Which share of Cd replaced by Hg gives Cd8Te6SeS (Pmm2) a Poisson's ratio of 0.296, allowing 0.004? The answer comes from calculations with Stillinger-Weber, run in LAMMPS. Runs can only be done at 0, 37.5, 50, 75 and 100 %. Nothing in between is available.

We start at 100 % and obtain 0.351. With the first run at an extreme setting giving too high a value, there was only one way to go, and 75 % was run next, giving 0.337. The linear estimate from the last two runs puts the target near 2 %. We run at 0 %, the closest setting, and obtain 0.288. The target lies between the results at 0 % and 75 %, so the next run is at 50 %, between them. It gives 0.322. With the target bracketed by 0 % and 50 %, the next setting is 37.5 %. The result is 0.310. The target lies between the results for 0 % and 37.5 %, two neighbouring settings, but neither result is within the tolerance. The closest is 0 %, with 0.288. A straight line between the two results reaches 0.296 at about 14 %.